A search of point defects in crystals that contain zinc by maximum gap near the Fermi level

The goal is to find which of 10 point defects in crystals that contain zinc has a maximum gap near the Fermi level of 0.725 eV, within 0.100 eV. The maximum gap near the Fermi level is calculated with AM05 in SIESTA 5.4.2, one candidate at a time.

For each candidate, the distance to the site's neighbours is already known from earlier work. The table shows these values.

```
candidate   crystal structure                                                              defect  mean distance to neighbours (Å)
SrZn2P2                 P-3m1                                          Cu-doped, cell of 30 atoms                            2.422
ZnWO4                    P2/c                                          Hf-doped, cell of 24 atoms                            2.083
Mg2Zn2SeS3                 Cm                   25% Ga, +1.6% biaxial strain in the (10-10) plane                            2.501
Li4Zn4As3P              P-43m                                          In-doped, cell of 24 atoms                            2.679
ZnO               zinc blende                                          Pd-doped, cell of 32 atoms                            2.146
Li2ZnCdP2                 R3m  Al-doped, +2% biaxial strain in the (0001) plane, cell of 24 atoms                            2.490
ZnCd5Se6                   R3                                          In-doped, cell of 24 atoms                            2.764
ZnCd2Te3                 P3m1                                          In-doped, cell of 24 atoms                            2.956
ZnBeO2                  I-42d                                          Al-doped, cell of 32 atoms                            1.840
MgZn2CdO4                Pmm2   Ga-doped, −3% biaxial strain in the (100) plane, cell of 32 atoms                            1.886
```

The choice of candidate follows earlier results. For point defects in crystals that contain zinc, the maximum gap near the Fermi level mostly falls as the distance to the site's neighbours rises.

The search begins with Hf-doped ZnWO4. Its maximum gap near the Fermi level is 3.011 eV. The value lies above the target. A crystal with a larger distance to the site's neighbours is therefore next. This is In-doped ZnCd2Te3, at 2.956 Å. The result is 0.411 eV. A straight line through the last two results puts the target at a distance to the site's neighbours of about 2.851 Å. Of the remaining candidates, In-doped ZnCd5Se6 comes nearest, with 2.764 Å. It gives 0.507 eV. I drew a straight line through the last two results. It meets the target at a distance to the site's neighbours of roughly 2.328 Å. Cu-doped SrZn2P2 is nearest to this, with 2.422 Å, and gives 0.760 eV. This crystal meets the target. No further candidates need to be checked.